Tuning the volume per atom of Co3PtSiS2 (R-3m) by pressure

The aim is to find the pressure at which the volume per atom of Co3PtSiS2 (R-3m) reaches 12.6 Å³, within 0.1 Å³. This is determined by calculations with PET-OMat-S in UPET. Calculations can be carried out only at the following settings: 0, 5, 10, 15 and 20 GPa.

Starting at 0 GPa, the calculation gives 13.4 Å³.

At this stage the result was too high. It is known that pressure lowers the volume per atom. Accordingly, the search moved to 10 GPa, where the calculated value was 12.6 Å³. This satisfies the tolerance. In total the search comprised two runs.